To find the biaxial strain in the (0001) plane at which Mo2Te3Se (P3m1) attains a strain normal to the plane of -0.19 %, within 0.05 %, we performed a series of rev-vdW-DF2 calculations with Quantum ESPRESSO. Since runs are possible only at -1, -0.5, +0.5 and +1 %, the answer is restricted to these values.

The search started from -1 %, which gives a value of 0.55 %. It is known that a crystal that is stretched in a plane usually gets thinner across it. As the current result was too high, this pointed to -0.5 % as the next setting, and the run there gave 0.28 %.

The straight line defined by the last two results crosses the target at approximately +0.37 %, so the next run was made at +0.5 %, the nearest available setting. It yields -0.22 %. This value lies within the tolerance, so the search was complete after three runs.